# The biaxial strain in the (100) plane needed for a target minimum direct gap in Si (Cmcm)

We want the biaxial strain in the (100) plane at which Si (Cmcm) has a minimum direct gap of 0.627 eV, to within 0.020 eV. To find it we run r2SCAN+rVV10 in the unnamed plane-wave code at several settings. Calculations can be done at -3, -1.5, 0, +1.5 and +3 %, and at no other setting.

Starting point: 0 %, which gives 0.737 eV. Too high, but one point says nothing about the direction. A second run at +1.5 % gives 0.835 eV.

The linear estimate from the two latest results is about −1.7 %. At −1.5 %, the nearest available setting, the result is 0.637 eV. That is within the tolerance, so the search ends here.